The aim is to find which of 9 crystals that contain aluminium has a minimum direct gap of 0.9 eV within 0.1 eV. Calculations with HSE06 in VASP treat the candidates one after the other. The geometries stem from an earlier relaxation at the r2SCAN level.

The candidates and their known mean atomic mass are as follows.

```
candidate         mean atomic mass (u)
Al6SbAs2P3 (Cm)                  43.87
AlAs (P4_2/mnm)                  50.95
AlIn3Sb4 (Cm)                   107.31
AlInSbP (Pmm2)                   73.63
Al2O3 (C2/m)                     20.39
YSc2Al2N5 (C2/m)                 30.28
GaAl3N4 (Pmm2)                   25.84
AlGaAsP (R3m)                    50.65
Sc3AlInN5 (Imm2)                 34.67
```

The choice of candidates follows a trend seen in earlier results for crystals that contain aluminium. In these, a higher mean atomic mass usually comes with a smaller minimum direct gap. We start with Sc3AlInN5 and obtain a minimum direct gap of 2.2 eV. The result lies above the target, which points to AlGaAsP with its higher mean atomic mass of 50.65 u. It yields 2.1 eV. The value exceeds the target. We therefore choose AlInSbP, whose mean atomic mass is higher at 73.63 u, and obtain 0.9 eV. The crystal thus meets the target of 0.9 eV, and no further candidate is needed.